### The strain along [1-100] under uniaxial stress needed for a given density of ZrWMo4N6 (P3m1)

The aim is a density of 9.680 g/cm³ for ZrWMo4N6 (P3m1), within 0.007 g/cm³, by changing the strain along [1-100] under uniaxial stress. Each setting was calculated with CHGNet 0.3.0, using the chgnet package. Keep in mind that we can only run the calculations at -3, -1.5, 0, +1.5 and +3 %, so the answer has to be one of those settings.

Starting at −1.5 %, the value is 9.763 g/cm³.
The current result is too high, and stretching a crystal usually lowers its density. Putting those two together, the next setting to try was 0 %. It gave 9.735 g/cm³.
From the last two runs, a linear estimate gives about +2.9 %. Taking the nearest available setting, +3 %, the result is 9.632 g/cm³.
A linear estimate from the last two runs suggests +1.6 %. I ran the nearest available setting, +1.5 %, and got 9.685 g/cm³.
Since this is within the tolerance, the search is finished, with four runs in total.